Here are 12 crystals of space group P3m1. We want one whose band gap comes to 0.96 eV, within 0.06 eV. Candidates are calculated one after another with PBE in Quantum ESPRESSO. The crystal structures were relaxed beforehand with PBEsol. Before any calculation, the mean atomic mass of every candidate is at hand:

| candidate | mean atomic mass (u) |
|---|---|
| HfW5CN5 | 98 |
| Ga3SbAsP | 73 |
| Ba3SrTaNbO9 | 61 |
| Y2GaBN4 | 39 |
| SiPbC2 | 65 |
| Si5SnC6 | 28 |
| CuAgAu4Sn6 | 139 |
| GeSn3C2 | 75 |
| GaBP2 | 36 |
| MgZnCd2S4 | 55 |
| InCoCuAg | 86 |
| SiC7 | 14 |

Among crystals of space group P3m1, a higher mean atomic mass usually goes with a smaller band gap. The search uses this as a guide.

1. We start with HfW5CN5. The calculation gives 0.00 eV.
2. This is below the target. A candidate with a lower mean atomic mass should help, and SiPbC2 has one, at 65 u. Its result is 0.46 eV.
3. Following a straight line through the last two points leads to a mean atomic mass of about 29 u. Among the remaining crystals, Si5SnC6 is closest, at 28 u. It yields 0.74 eV.
4. The result falls short. We turn to a crystal with a lower mean atomic mass: SiC7, at 14 u. Its result is 0.98 eV.

This crystal matches 0.96 eV closely enough. The search is over.